What strain along [001] under uniaxial stress gives CaSn3 (Cu3Au type) the mean nearest-neighbour distance we want?

The question here is which strain along [001] under uniaxial stress brings the mean nearest-neighbour distance of CaSn3 (Cu3Au type) to 3.3203 Å, within 0.0010 Å. We answer it with PBEsol calculations in SIESTA. The choice is limited to the settings that can actually be calculated, namely 0, +1, +2 and +3 %.

At 0 %, the first calculation comes out at 3.3400 Å. The opening run sat at one end of the range of settings, and its value was too high. With only one direction left to explore, we move to +1 %, which produces 3.3291 Å. Drawing a straight line through the last two results puts the target near +1.8 %. We take +2 %, the closest setting on offer, and get 3.3200 Å. That is close enough, and the search ends.